Step by step: reaching a chosen lattice parameter a in GaIn2Se2S2 (P3m1) by changing the pressure

Here we search for the pressure that gives GaIn2Se2S2 (P3m1) a lattice parameter a of 3.79 Å, with a tolerance of 0.01 Å, by running r2SCAN+D3(BJ) calculations in GPAW. Runs are available at 0, 2, 4 and 8 GPa and at no other settings.

To begin, we try 0 GPa. The result is 3.98 Å. Our current value is too high. Because pressure usually shortens the lattice parameters, the next run uses 4 GPa, and the result is 3.87 Å.

From a linear estimate through the last two runs we get about 6.9 GPa, so we run at the nearest available setting, 8 GPa. It gives 3.79 Å. This lies within the tolerance, so we are done.